The question is at which biaxial strain in the (110) plane the mean nearest-neighbour distance of GaN (zinc blende) equals 1.9605 Å, to within 0.0010 Å. It is answered by PBEsol calculations carried out in the unnamed plane-wave code. Runs are available only at the following settings: -1.2, 0, +1.2 and +2.4 %.

The initial calculation at 0 % yields 1.9477 Å. Because stretching a crystal usually moves its atoms apart, and the value obtained so far is too low, the search moves to +1.2 %. This run gives 1.9541 Å. Assuming a linear dependence between the last two runs gives +2.4 %. The closest setting available, +2.4 %, yields 1.9604 Å. The search is terminated: the tolerance is satisfied after three runs.